This search covers 9 crystals of space group Pmmm. The target is an effective electron mass of 0.14 mₑ, within 0.02 mₑ. We run PBEsol in the unnamed code for one candidate at a time.

Earlier calculations give the minimum direct gap of each candidate. The table lists them.

| candidate | minimum direct gap (eV) |
|---|---|
| BaSrHfTiO6 | 2.5 |
| BaSrZrPbO6 | 2.0 |
| Ti2GeSnO8 | 1.4 |
| Cs2Pb2I3Br3 | 1.1 |
| Cs2Pb2Br3Cl3 | 1.5 |
| BaSrZrTiO6 | 2.4 |
| BaSrHfSnO6 | 3.6 |
| BaSrZrHfO6 | 3.5 |
| Ca3GeSe4 | 1.4 |

For crystals of space group Pmmm, earlier results show that a larger minimum direct gap mostly goes with a larger effective electron mass. We use this to pick the next candidate.

For Ti2GeSnO8, the first candidate, the effective electron mass is 0.52 mₑ. The result is too high. Next comes a crystal with a smaller minimum direct gap. We take Cs2Pb2I3Br3 (1.1 eV) and get 0.15 mₑ. This matches the target of 0.14 mₑ. The search ends here.